## Picking from crystals that contain aluminium a crystal with the right maximum zone-centre phonon frequency without LO shift

The question was which of 9 crystals that contain aluminium has a maximum zone-centre phonon frequency without LO shift of 438 cm⁻¹, to within 10 cm⁻¹. I calculated the maximum zone-centre phonon frequency without LO shift for one candidate at a time with revPBE+D3(BJ) in CP2K. Earlier calculations already give us the volume per atom for every candidate, listed here:

```
candidate                  volume per atom (Å³)
Al3In2As3P2 (Imm2)                       23.368
LuAl2GaO6 (R3)                           10.009
Al2GaInO6 (R3)                            9.906
Al2AsP (R-3m)                            16.239
AlGaIn2O6 (P-6m2)                        11.490
LaAlO3 (cubic perovskite)                10.799
Al2SbP (R-3m)                            18.502
AlInBiAs (Pm)                            29.402
Al2InP2N (P3m1)                          18.054
```

Within crystals that contain aluminium, earlier results point to a lower maximum zone-centre phonon frequency without LO shift for those with a larger volume per atom in most cases, so I used that as a guide.

First up was AlInBiAs, at 332 cm⁻¹.

With the result too low, I turned to Al2SbP, which has a smaller volume per atom (18.502 Å³), and obtained 334 cm⁻¹.

Since the result is below the target, I picked Al2AsP (R-3m), whose volume per atom is smaller, at 16.239 Å³. It came out at 353 cm⁻¹.

Too low, so I moved to a crystal with a smaller volume per atom, namely AlGaIn2O6 (11.490 Å³), which gave 730 cm⁻¹.

I've come to the end of the search without finding a match. Going by the results so far and the rule we've been searching by, the crystal we want should have a volume per atom between 11.490 Å³ and 16.239 Å³, but none of the candidates I haven't yet tried falls in that range. Over four runs in all, the nearest I got was Al2AsP (R-3m), at 353 cm⁻¹.